The aim is to find the pressure at which the density of Ga2In2AsN3 (P3m1) reaches 6.44 g/cm³, within 0.02 g/cm³. Calculations with r2SCAN+D3(BJ) in the unnamed plane-wave code answer this. Only the settings 0, 1, 2, 3 and 4 GPa are accessible in the calculations.

The initial setting is 0 GPa. It gives 6.27 g/cm³. The value obtained so far was too low. It is known that pressure raises the density. The next run therefore used 2 GPa, on the side this points to. It gave 6.44 g/cm³. This value is within the tolerance. The search ends after two runs.